Which biaxial strain in the (001) plane brings the density of ZnCdPt2F12 (P-1) to 6.07 g/cm³, within 0.01 g/cm³? The answer is sought with PBE in Quantum ESPRESSO. Calculations are available only at the following settings: -4.5, -3, -1.5 and 0 %.

The search begins at 0 %, with a result of 5.84 g/cm³. So far the result is too low. It is known that stretching a crystal usually lowers its density. The search therefore continues with −1.5 % and obtains 5.92 g/cm³. The last two runs, joined by a straight line, point to about −4.3 %. The run at −4.5 %, the nearest setting, gives 6.07 g/cm³. Here the result meets the tolerance, and the search ends.

The runs described above are gathered here, with the earliest first.

<table>
<tr><th>strain (%)</th><th>density (g/cm³)</th></tr>
<tr><td>0</td><td>5.84</td></tr>
<tr><td>−1.5</td><td>5.92</td></tr>
<tr><td>−4.5</td><td>6.07</td></tr>
</table>